Aluminium vacancies: selection by defect formation energy

Among 10 aluminium vacancies, one is sought whose defect formation energy lies within 0.30 eV of 4.22 eV. The defect formation energy is obtained candidate by candidate from PET-OMat-S calculations in UPET. Values of the outward shift of the neighbours from earlier calculations are given for each candidate in the table below.

```
candidate   crystal structure                                                                               defect  mean outward shift of neighbours (Å)
Al2Cu                    Pmmm                                 Al vacancy (next to 8 Al and 4 Cu), cell of 35 atoms                                 −0.05
ThAl4C4                  I4/m                                                         Al vacancy, cell of 26 atoms                                  0.12
Al2InN3                  P3m1                                           Al vacancy (site 3 of 4), cell of 35 atoms                                  0.40
Al3BN4                  P-42m  Al vacancy (site 2 of 2), +2.4% biaxial strain in the (001) plane, cell of 31 atoms                                  0.18
Al4InSb5                  R3m                                           Al vacancy (site 3 of 4), cell of 29 atoms                                 −0.17
Al7Cu                    C2/m                                           Al vacancy (site 4 of 4), cell of 23 atoms                                 −0.04
AlGa2SbAs2               Imm2                                                         Al vacancy, cell of 29 atoms                                 −0.32
AlMo3                   Pm-3n                                                         Al vacancy, cell of 31 atoms                                 −0.04
LiAlAg2               Heusler                                                         Al vacancy, cell of 31 atoms                                 −0.01
AlGa2P3                  P3m1                                                         Al vacancy, cell of 23 atoms                                 −0.04
```

The choice is guided by earlier results for aluminium vacancies, in which a larger outward shift of the neighbours is mostly accompanied by a higher defect formation energy.

1. Starting with the Al vacancy in Al7Cu, one obtains 0.57 eV.
2. The value lies below the target, so the Al vacancy in Al3BN4, whose outward shift of the neighbours of 0.18 Å is larger, is calculated next, giving 7.65 eV.
3. The straight line through the two most recent results meets the target at an outward shift of the neighbours of about 0.07 Å. Nearest of the rest is the Al vacancy in ThAl4C4, at 0.12 Å, with a result of 5.44 eV.
4. The value lies above the target, so the Al vacancy in LiAlAg2, whose outward shift of the neighbours of −0.01 Å is smaller, is calculated next, giving 1.42 eV.

Outcome: no match found. The results gathered, taken together with the rule that steered the search, place the outward shift of the neighbours of the wanted crystal between −0.01 Å and 0.12 Å. No remaining candidate has an outward shift of the neighbours in that interval. Closest result: the Al vacancy in ThAl4C4, with 5.44 eV.